To identify which of 14 crystals that contain niobium has a formation energy of -0.56 eV/atom within 0.02 eV/atom, we calculate the candidates one at a time with PBE+D3(BJ) in GPAW.

The following table gives the mean nearest-neighbour distance of each candidate as obtained in earlier calculations.

```
candidate	structure	mean nearest-neighbour distance (Å)
Nb2TeSe3	P-3m1	2.623
NbMoS4	P-6m2	2.432
NbReS4	P-6m2	2.424
Nb2Te3Se	P3m1	2.717
Nb2Re2Se5S3	P3m1	2.487
NbWTeS3	Pmm2	2.476
NbWSe2S2	Pm	2.474
NbWTeSe3	P3m1	2.595
NbVSe4	P-6m2	2.541
NbMo3SeS7	P3m1	2.426
NbSeS	P-6m2	2.516
NbInP2Br2	P2/m	2.551
NbReW2S8	P3m1	2.415
Nb2W2TeSeS6	Pm	2.453
```

We rely on earlier results for crystals that contain niobium, in which a larger mean nearest-neighbour distance mostly accompanies a higher formation energy, to select among the candidates.

The search begins with NbSeS, which yields -1.01 eV/atom. The value falls short of the target, and we choose Nb2Te3Se, whose mean nearest-neighbour distance is larger at 2.717 Å. It gives -0.55 eV/atom. This crystal therefore matches the target of -0.56 eV/atom, and the search stops after two runs.